Tuning the volume per atom of Ti9Nb (P-6m2) by pressure

We search for the pressure that brings the volume per atom of Ti9Nb (P-6m2) to 15.257 Å³, with a tolerance of 0.100 Å³. Each run uses r2SCAN in VASP. Only the settings 0, 5, 10 and 20 GPa are available for runs.

We start at 0 GPa and obtain 17.414 Å³. So far the result is too high. We know that pressure lowers the volume per atom. This points to 5 GPa as the next setting, which gives 16.764 Å³. The linear estimate from the last two runs is about 16.6 GPa. We use the closest setting, 20 GPa, and get 15.291 Å³. This falls within the tolerance. The search is complete after three runs.